Searching crystals that contain gallium for a wanted effective electron mass

Which crystal should we pick? The candidates are 8 crystals that contain gallium. The goal is an effective electron mass of 0.12 mₑ, within 0.01 mₑ. We compute the effective electron mass of each candidate separately, with HLE17 in VASP. Keep in mind where the structures come from. They were relaxed earlier with r2SCAN.

Before we start, here is the minimum direct gap of each candidate, taken from earlier calculations.

```
candidate           minimum direct gap (eV)
Ga2BSbAs2 (P3m1)                      0.837
Al3Ga2As4P (Imm2)                     1.748
K2GaInS4 (I-4)                        2.885
Al2GaAs2P (I-4m2)                     1.964
Al2GaSbAs2 (I-4m2)                    1.145
AlGa2In2P5 (R3m)                      1.271
Mg2GaAgSe4 (I-42m)                    2.318
Al3Ga2As3P2 (R3m)                     1.683
```

In earlier results for crystals that contain gallium, minimum direct gap and effective electron mass mostly rise together. So we pick candidates by their minimum direct gap. The first candidate is Mg2GaAgSe4. Its effective electron mass comes out at 0.23 mₑ. Since the value exceeds the target, the next candidate should have a smaller minimum direct gap. This is Al2GaAs2P, at 1.964 eV, which yields 0.15 mₑ. Fit a straight line to the last two points. The target falls at a minimum direct gap of roughly 1.831 eV. We pick Al3Ga2As4P (1.748 eV), the nearest one left. We get 0.12 mₑ. So this is the crystal that matches the target of 0.12 mₑ. The search ends.